**Matching a wanted minimum direct gap within crystals that contain lead**

The aim here is to find, among 12 crystals that contain lead, one with a minimum direct gap of 1.451 eV to within 0.070 eV. Each candidate gets its own optB86b-vdW calculation in VASP, one after the other.

From previous calculations we know the mean nearest-neighbour distance for every candidate. Here they are:

```
candidate           mean nearest-neighbour distance (Å)
PbO (P4/nmm)                                     2.3390
ZnPbTe2 (P3m1)                                   2.7722
Zn3PbTeSe2S (Pm)                                 2.5021
MgPbS2 (P3m1)                                    2.5467
MgPb5Te3Se3 (P3m1)                               2.9028
Pb3Se2S (P-3m1)                                  3.0326
PbZrO3 (P4mm)                                    2.1486
ZnPbS2 (P3m1)                                    2.4656
PbO (Pmn2_1)                                     2.2484
Pb4TeSe3 (Pm-3m)                                 3.1259
ZnPbSe2 (P3m1)                                   2.5864
HfPbSO2 (P4/mmm)                                 2.3257
```

Earlier results for crystals that contain lead show that those with a larger mean nearest-neighbour distance mostly have a smaller minimum direct gap. We use this to guide the choice. Our first calculation, for Pb3Se2S, gives 0.359 eV. The value is too low, so we went for Zn3PbTeSe2S, which has a smaller mean nearest-neighbour distance of 2.5021 Å. It gives 1.229 eV. A straight line through the last two results puts the target at a mean nearest-neighbour distance of about 2.3667 Å. Of the candidates left, PbO (P4/nmm) comes closest, with 2.3390 Å, and it gives 2.150 eV. Drawing a straight line through the two latest results, the target should sit at a mean nearest-neighbour distance of roughly 2.4628 Å. Among those left, ZnPbS2 is nearest at 2.4656 Å. Its result is 1.469 eV. This crystal meets the target of 1.451 eV, which completes the search.